Searching crystals of space group I4/mmm for a target minimum direct gap

Among 13 crystals of space group I4/mmm, we look for one with a minimum direct gap of 0.975 eV within 0.050 eV. PBE+D3(BJ) calculations in VASP handle one candidate after the other.

The table below shows the formation energy of each candidate, as found in earlier calculations.

```
candidate	formation energy (eV/atom)
Sr3Ga2Cl2O5	-2.49
Mg3Ga2Cl2O5	-1.86
Ca4PI5	-1.69
Ca4AsI5	-1.69
Na2Tl2Br2O	-1.06
Ca4SbI5	-1.64
Mg4AsI5	-1.01
K2Na2Br2O	-1.53
Nb2PbSb2O9	-1.97
Rb2Na2Br2O	-1.48
Nb2PbAs2O9	-1.81
Nb2PbBi2O9	-2.04
Ca4BiI5	-1.59
```

In earlier results, crystals of space group I4/mmm whose formation energy is higher mostly show a minimum direct gap that is smaller. The choice of candidates relies on this.

The search begins with Ca4AsI5, which gives 1.914 eV. Too high, so we choose Na2Tl2Br2O, whose formation energy is higher at -1.06 eV/atom. Its result is 0.719 eV. The result falls short of the target. We pick Rb2Na2Br2O, with a lower formation energy of -1.48 eV/atom, and obtain 0.983 eV. This crystal meets the target, and the search ends.